**The pressure needed for a given lattice parameter c of PtBi (NiAs type)**

For PtBi (NiAs type), the question is which pressure gives a lattice parameter c of 5.5421 Å, with a tolerance of 0.0030 Å. The runs use rev-vdW-DF2 in CP2K. Calculations are available only at 0, 1.5, 3 and 4.5 GPa.

The first run, at 0 GPa, gives 5.5614 Å. The value found up to this point is too high. Pressure usually shortens the lattice parameters, so the search moves to 3 GPa, where the result is 5.5259 Å. Drawing a straight line through the last two results puts the target near 1.6 GPa. The run is made at 1.5 GPa, the nearest available setting, and gives 5.5430 Å. This meets the target of 5.5421 Å within the tolerance, which ends the search.

The following table gives every run mentioned above, listed in the order they were made.

| pressure (GPa) | c (Å) |
|---|---|
| 0 | 5.5614 |
| 3 | 5.5259 |
| 1.5 | 5.5430 |